The task: find the biaxial strain in the (110) plane that gives FeNi6Pt (P4/mmm) an in-plane stress of -3.361 GPa, within 0.300 GPa. We use EAM in LAMMPS. Only the settings -1, -0.5, +0.5 and +1 % are available for a run, and the search stays within them.

We start at +1 % and obtain 3.093 GPa. So far the value is too high. We know that more stretching needs more tensile stress. This points to -0.5 % as the next setting, and it yields -1.621 GPa. Drawing a straight line through the last two results, we expect the target at about -1.05 %. The closest setting we can use is -1 %, which yields -3.259 GPa. That is close enough to the target of -3.361 GPa, and the search ends here.